Among 12 crystals of space group R-3m, one with a linear thermal expansion coefficient at 300 K of 26.3 ×10⁻⁶/K is wanted. Results within 0.7 ×10⁻⁶/K count as a match. The linear thermal expansion coefficient at 300 K comes from PBEsol calculations in VASP, done for one candidate after another. The next table shows one value per candidate. It is the shear modulus, taken from earlier calculations.

```
candidate  shear modulus (GPa)
LuHf2B6                    239
ZrTa2B6                    227
NaBiS2                      26
Ti2VB6                     260
LuOF                        69
LiYTe2                      22
Zr2TaB6                    232
Ti2NbB6                    254
ZnGeN2                     103
K4HgP2                       9
Ti2TaB6                    260
ZrV2B6                     224
```

We use a trend to guide the search. For crystals of space group R-3m, earlier results link a higher shear modulus to a smaller linear thermal expansion coefficient at 300 K in most cases. The first crystal to be calculated is LiYTe2. It gives 21.6 ×10⁻⁶/K. This result is too low. So the next candidate should have a lower shear modulus. I chose K4HgP2, with a shear modulus of 9 GPa. It gives 26.7 ×10⁻⁶/K. The result lies within the tolerance. This crystal is the answer, found after two runs.